Selecting from films with (11-20) faces by ionisation energy

Among 11 films with (11-20) faces, I searched for one whose ionisation energy is 4.68 eV to within 0.06 eV. Each candidate was calculated separately with PBEsol in VASP.

For each candidate, the band gap from earlier calculations is as follows.

<table>
<tr><th>candidate</th><th>crystal structure</th><th>film</th><th>band gap (eV)</th></tr>
<tr><td>CdPb3S4(11-20)</td><td>R-3m</td><td>10.2 Å</td><td>0.6</td></tr>
<tr><td>In2CS(11-20)</td><td>R3m</td><td>7.6 Å</td><td>0.6</td></tr>
<tr><td>MgCdTe2(11-20)</td><td>R3m</td><td>11.4 Å</td><td>1.8</td></tr>
<tr><td>RbGdSe2(11-20)</td><td>R-3m</td><td>4.2 Å</td><td>1.8</td></tr>
<tr><td>Ge2SnS3(11-20)</td><td>P3m1</td><td>5.8 Å</td><td>0.5</td></tr>
<tr><td>Cd5TeS4(11-20)</td><td>R3m</td><td>6.3 Å</td><td>1.6</td></tr>
<tr><td>Zn3BeSeS3(11-20)</td><td>P3m1</td><td>5.6 Å</td><td>2.6</td></tr>
<tr><td>ScInO3(11-20)</td><td>R3m</td><td>6.8 Å</td><td>2.3</td></tr>
<tr><td>BeO(11-20)</td><td>wurtzite</td><td>8.1 Å</td><td>6.1</td></tr>
<tr><td>GaIn4As4P(11-20)</td><td>R3m</td><td>8.4 Å</td><td>1.0</td></tr>
<tr><td>Pb5Te3Se2(11-20)</td><td>R-3m</td><td>4.5 Å</td><td>1.2</td></tr>
</table>

For films with (11-20) faces, earlier results show that a larger band gap mostly goes with a higher ionisation energy, and I choose the next candidate on that basis.

I started with Cd5TeS4(11-20) and obtained 5.67 eV. The result is above the target. Next came Ge2SnS3(11-20), with a smaller band gap of 0.5 eV, which gave 4.49 eV. Since the value falls short of the target, I took GaIn4As4P(11-20), whose band gap is larger at 1.0 eV. The result was 5.01 eV. Since the value exceeds the target, I took CdPb3S4(11-20), whose band gap is smaller at 0.6 eV. The result was 4.67 eV. This crystal is the one I was looking for.